Target: maximum zone-centre phonon frequency without LO shift of 712.74 cm⁻¹, tolerance 40.00 cm⁻¹. Candidates: 10 crystals of space group P6_222. Method: PBE. Program: CP2K. Calculations are made one candidate at a time. The candidates and their volume per atom, as obtained in earlier calculations:

| candidate | volume per atom (Å³) |
|---|---|
| MoSn2 | 20.37 |
| TaAs2 | 17.02 |
| WSi2 | 13.60 |
| SiO2 | 13.98 |
| MoSi2 | 13.53 |
| TaGe2 | 16.55 |
| MoPb2 | 22.82 |
| CO2 | 8.30 |
| MoC2 | 8.76 |
| GeO2 | 16.82 |

Among crystals of space group P6_222, a larger volume per atom has mostly gone with a lower maximum zone-centre phonon frequency without LO shift in earlier results. The next candidate is chosen on this basis. Starting with TaGe2, the calculation yields a maximum zone-centre phonon frequency without LO shift of 238.55 cm⁻¹. The value is too low. MoSi2, with its smaller volume per atom of 13.53 Å³, is calculated next and yields 409.62 cm⁻¹. To raise the result, MoC2 is chosen, whose volume per atom is smaller (8.76 Å³). Its value is 687.98 cm⁻¹. The result agrees with the target of 712.74 cm⁻¹ within the tolerance. This crystal is therefore the one sought, found after three runs.